# Finding a wanted density of states near the Fermi level within crystals of space group Pmmm that contain silicon

Which of 13 crystals of space group Pmmm that contain silicon has a density of states near the Fermi level of 0.508 states/eV per atom, within 0.005 states/eV per atom? To answer this, SCAN calculations in VASP were run for one candidate at a time. The calculations used structures relaxed beforehand with PBE. The table below gives the known mean atomic mass of every candidate.

| candidate | mean atomic mass (u) |
|---|---|
| HfTiSi2 | 71 |
| Cu3SiTe | 69 |
| Ta2ZnSi | 114 |
| Ta3NbSi4 | 94 |
| TiTaSi2 | 71 |
| Zr2TiVSi4 | 49 |
| Ti3NbSi4 | 44 |
| Hf2TiMoSi4 | 77 |
| TiNbSi2 | 49 |
| Ti2SiGe | 49 |
| ZrTiSi2 | 49 |
| Zr3NbSi4 | 60 |
| Ti3TaSi2Ge2 | 66 |

For crystals of space group Pmmm that contain silicon, earlier results indicated that the density of states near the Fermi level was mostly lower when the mean atomic mass was higher. Candidates were picked on that basis. The first calculation, for TiNbSi2, returned 0.541 states/eV per atom. Too high. A higher mean atomic mass was sought, and Ti3TaSi2Ge2, at 66 u, gave 0.542 states/eV per atom. Against expectation, Ti3TaSi2Ge2 moved the result away from the target, showing that the mean atomic mass did not account for everything. The search continued. Since the value exceeded the target, Hf2TiMoSi4 was chosen for its higher mean atomic mass of 77 u. Its result was 0.511 states/eV per atom. With this result inside the tolerance, the crystal was identified and no further candidates were examined. The search used three runs.